Setting the volume per atom of Al4PN3 (Pm) by adjusting the biaxial strain in the (001) plane

The question is at which biaxial strain in the (001) plane the volume per atom of Al4PN3 (Pm) reaches 12.80 Å³, within 0.01 Å³. I answered it with calculations using PBE in VASP. As for the grid, it covers 0, +0.5, +1 and +1.5 % and nothing in between, since no other settings could be run.

The first run, at 0 %, gives 12.72 Å³. So far the result is too low, and stretching a crystal usually gives it more volume. That points to +0.5 %, and running it gave 12.80 Å³. With that, the target is met within tolerance and no further runs are needed.